We search 10 crystals that contain carbon for a density of 3.89 g/cm³, within 0.20 g/cm³, running PET-OMat-S in UPET for one candidate at a time. The mean atomic mass of each candidate is already known and listed below:

```json
[
  {"candidate": "ZrTiC2", "structure": "Pmmn", "mean atomic mass (u)": 40.8},
  {"candidate": "ZrTaC2", "structure": "P3m1", "mean atomic mass (u)": 74.0},
  {"candidate": "Si2GeC", "structure": "P6_3mc", "mean atomic mass (u)": 35.2},
  {"candidate": "Zr2WC", "structure": "P6_3/mmc", "mean atomic mass (u)": 94.6},
  {"candidate": "HfNbAlC", "structure": "P-3m1", "mean atomic mass (u)": 77.6},
  {"candidate": "HfTiCN", "structure": "R3m", "mean atomic mass (u)": 63.1},
  {"candidate": "Al4SnC2", "structure": "R3m", "mean atomic mass (u)": 35.8},
  {"candidate": "CsPbHCO3", "structure": "P-6m2", "mean atomic mass (u)": 57.3},
  {"candidate": "Si8GeC7", "structure": "Pm", "mean atomic mass (u)": 23.8},
  {"candidate": "Y2CN", "structure": "R-3m", "mean atomic mass (u)": 51.0}
]
```

Earlier results for crystals that contain carbon point to a trend. A higher mean atomic mass mostly comes with a higher density, so we pick candidates accordingly.

First up is Y2CN, which gives 5.42 g/cm³. The value is above the target. A lower mean atomic mass is therefore sought, and ZrTiC2 (40.8 u) is calculated next, giving 5.80 g/cm³. ZrTiC2 does not follow the rule of thumb: its result lies further from the target. Other things besides the mean atomic mass matter, and the search continues. Since the value is above the target, the next candidate has a lower mean atomic mass: Si8GeC7 at 23.8 u, giving 3.44 g/cm³. From the last two results, a linear estimate places the target at a mean atomic mass of about 27.0 u. Among the candidates left, Si2GeC with 35.2 u is nearest. It gives 3.81 g/cm³. This crystal meets the target, and the search ends after four runs.